Finding a crystal with the wanted electron affinity among films that contain chlorine

The question: which of 13 films that contain chlorine has an electron affinity of 1.664 eV, within 0.090 eV? We calculate the electron affinity with PBE in VASP, one candidate at a time.

From earlier calculations we already know the band gap of each candidate:

```
candidate       crystal structure                     film  band gap (eV)
Na5Br4Cl(100)              I4/mmm                    6.3 Å          3.321
CsTl2Cl3(001)                   –  11 Å, Tl at the surface          3.394
Cs3K2Cl5(110)              P4/mmm                   11.5 Å          4.199
ScH2Cl(11-20)              P6/mmm                    3.6 Å          2.466
Cs2CdCl4(100)              I4/mmm                    8.1 Å          3.029
KCdCl3(010)                  Pnma                    8.1 Å          3.668
Ag2BrCl(11-20)               R-3m                    4.1 Å          2.864
K5BrCl4(11-20)               R-3m                    6.8 Å          3.813
Li2ICl(11-20)                R-3m                   10.0 Å          3.597
Ca2NCl(11-20)               P-3m1                    7.2 Å          0.865
AlCuNCl(11-20)               P3m1                    6.5 Å          1.452
Mg2PCl(11-20)                P3m1                    9.9 Å          1.500
LiCl(10-10)              wurtzite                   10.2 Å          5.774
```

We can use a trend from earlier results. For films that contain chlorine, the electron affinity is mostly smaller where the band gap is larger.

First up is Mg2PCl(11-20), with an electron affinity of 3.547 eV.

Too high, so we move to a larger band gap and try Cs3K2Cl5(110) (4.199 eV), which gives 1.151 eV.

Drawing a straight line through the two latest results, we expect the target near a band gap of 3.621 eV. We take Li2ICl(11-20) (3.597 eV) and get 2.175 eV.

By a linear estimate, the target should sit at a band gap near 3.897 eV. So we try K5BrCl4(11-20), whose band gap of 3.813 eV is closest, and obtain 1.645 eV.

This is the crystal we were looking for, found after four runs.